Tuning HfAlPd2 (Heusler) to a set entropy at 298 K through the pressure

Question: at which pressure does the entropy at 298 K of HfAlPd2 (Heusler) reach 36.34 J/(K·mol of atoms), within 0.20 J/(K·mol of atoms)? Calculations with PET-OMAD-S in UPET 0.3.1 answer it. Runs are available only at 0, 4, 8 and 16 GPa.

Run 1 at 0 GPa gives 40.85 J/(K·mol of atoms). Since the first value was too high and came from an end setting, the search can only move one way. It moves to 8 GPa, which gives 38.22 J/(K·mol of atoms). The last two runs, joined by a straight line, point to about 13.7 GPa. The closest available setting is 16 GPa, which gives 36.23 J/(K·mol of atoms). This meets the target of 36.34 J/(K·mol of atoms). No further runs.